Tuning the volume per atom of Zn4CdSe5 (R3m) by biaxial strain in the (0001) plane

We seek the biaxial strain in the (0001) plane for which the volume per atom of Zn4CdSe5 (R3m) equals 23.253 Å³ within 0.020 Å³. The calculations are done with Stillinger-Weber using LAMMPS 22 Jul 2025. Runs were possible only at the settings -1.5, -1, -0.5 and 0 %.

At −1 %, the calculation yields 23.403 Å³. The value obtained so far is too high. Since stretching a crystal usually gives it more volume, the search moves to −1.5 %. This run gives 23.258 Å³. With 23.258 Å³ at −1.5 %, the target is met. Two runs were needed in all.